At which biaxial strain in the (001) plane does the basal-plane lattice thermal conductivity at 300 K of Mg3BN3 (P4/mmm) come to 19.6 W/(m K), within 0.4 W/(m K)? Calculations with PET-MAD-S 1.6, performed in UPET, are used to answer this. Only the following settings can be evaluated: -3, -2, -1 and 0 %.

An initial run is made at −1 % and gives 22.6 W/(m K). Since the result exceeds the target and the direction is not yet known, a further run is made at −3 %, giving 27.6 W/(m K).

Drawing a straight line through the two most recent results gives an estimate of about +0.2 %. At 0 %, the nearest setting available, the value is 19.4 W/(m K). This is within the tolerance of the target, and the search ends.